The question considered here is which share of S replaced by Sb brings the lattice parameter a of PtTeS (P3m1) to 3.8566 Å, to within 0.0020 Å. It is answered by calculations in VASP with PBE+D3(BJ). Runs were possible at 0, 11.11, 16.67 and 25 % only, and the discussion below is confined to these settings.

At 25 %, the initial calculation yields a value of 3.8685 Å. The value obtained at the extreme setting used first is too high. This leaves only the settings on one side to be examined, beginning with 11.11 %, for which the calculation gives 3.8562 Å. With this result, the target of 3.8566 Å is met within the tolerance, and the search concludes after two runs. Interpolation between the calculated points indicates that exactly 3.8566 Å would correspond to a setting of about 11.56 %.